**Reaching a target mean nearest-neighbour distance for MgZnO2 (P4/mmm) by adjusting the strain along [110] under uniaxial stress**

Which strain along [110] under uniaxial stress gives MgZnO2 (P4/mmm) a mean nearest-neighbour distance of 2.0870 Å? We accept any result within 0.0020 Å. To find out, we run vdW-DF-cx calculations in SIESTA. Keep in mind that only a few settings are available. They are -2.4, -1.6, -0.8 and 0 %.

Our starting point is 0 %. There the calculation gives 2.1343 Å. The current value is too high. Here the physics helps, since stretching a crystal usually moves its atoms apart. The next setting is therefore -1.6 %. It gives 2.1041 Å.

A linear estimate from the last two runs points to about -2.51 %. We cannot use that exact value. The closest setting is -2.4 %, and it gives 2.0870 Å. That is what we wanted. The target of 2.0870 Å is reached within the tolerance, and the search ends after three runs.